# Search for the biaxial strain in the (001) plane that gives HfN (rock salt) the wanted strain normal to the plane

Calculations with MACE-MPA-0 (MACE) were used to establish which biaxial strain in the (001) plane brings the strain normal to the plane of HfN (rock salt) to 1.61 %, with a tolerance of 0.20 %. Runs are restricted to -3, -1.5, +1.5 and +3 %.

The first run, at +3 %, gives -1.84 %. It is known that a crystal that is stretched in a plane usually gets thinner across it. With the current value too low, +1.5 % is chosen next and yields -0.97 %.

From a straight line through the two most recent results, the target should be met at roughly -2.9 %. At -3 %, the nearest available setting, the result is 2.22 %. The linear estimate based on the last two runs is about -2.1 %. Running at the nearest available setting, -1.5 %, yields 1.07 %. Although 1.61 % falls between the results for the neighbouring settings -3 % and -1.5 %, neither comes within the tolerance. Of the two, -1.5 % is closer, giving 1.07 %. Interpolating linearly between them places the target at about -2.2 %.

In the table that follows, each run mentioned above appears in the order in which it was performed.

| strain (%) | normal strain (%) |
|---|---|
| 3 | -1.84 |
| 1.5 | -0.97 |
| -3 | 2.22 |
| -1.5 | 1.07 |